Here, MACE-MPA-0+D3(BJ) calculations in MACE locate the biaxial strain in its plane that gives GaSe (single layer) a mean nearest-neighbour distance of 2.4735 Å to within 0.0010 Å. Only the settings -1.2, 0, +1.2 and +2.4 % are available for this search.

At 0 %, the first calculation gives 2.4638 Å. The value so far is too low. Since stretching a crystal usually moves its atoms apart, the search moves to +2.4 %, which gives 2.4835 Å.

A straight line through the two latest results meets the target near +1.2 %. The closest available setting is +1.2 %, which gives 2.4737 Å. This result is close enough to 2.4735 Å, and the search ends after three runs.